To find a crystal with a density of states near the Fermi level of 0.828 states/eV per atom (within 0.030 states/eV per atom) among 11 crystals of space group R-3c, I ran PBEsol calculations in Quantum ESPRESSO, one candidate after another. The table below gives the mean nearest-neighbour distance for each candidate, taken from earlier calculations.

```json
[
  {"candidate": "Ti2O3", "mean nearest-neighbour distance (Å)": 1.9997},
  {"candidate": "Au2I3", "mean nearest-neighbour distance (Å)": 2.8907},
  {"candidate": "NaSe3N", "mean nearest-neighbour distance (Å)": 2.0720},
  {"candidate": "Na2Br3", "mean nearest-neighbour distance (Å)": 2.9266},
  {"candidate": "LiBiSe3", "mean nearest-neighbour distance (Å)": 2.5247},
  {"candidate": "LaVO3", "mean nearest-neighbour distance (Å)": 2.0573},
  {"candidate": "NaMoO3", "mean nearest-neighbour distance (Å)": 2.0590},
  {"candidate": "Cu2Br3", "mean nearest-neighbour distance (Å)": 2.5577},
  {"candidate": "Li2Br3", "mean nearest-neighbour distance (Å)": 2.5808},
  {"candidate": "K2Br3", "mean nearest-neighbour distance (Å)": 3.1906},
  {"candidate": "NaS3N", "mean nearest-neighbour distance (Å)": 1.9119}
]
```

For crystals of space group R-3c, previous results suggest that where the mean nearest-neighbour distance is larger, the density of states near the Fermi level is mostly higher too. I let that guide the search.

The search began with K2Br3, giving 1.014 states/eV per atom.

Too high, so I moved to a crystal with a smaller mean nearest-neighbour distance, namely Na2Br3 (2.9266 Å), which gave 0.835 states/eV per atom.

So this is the crystal in question, and the search ended after two runs.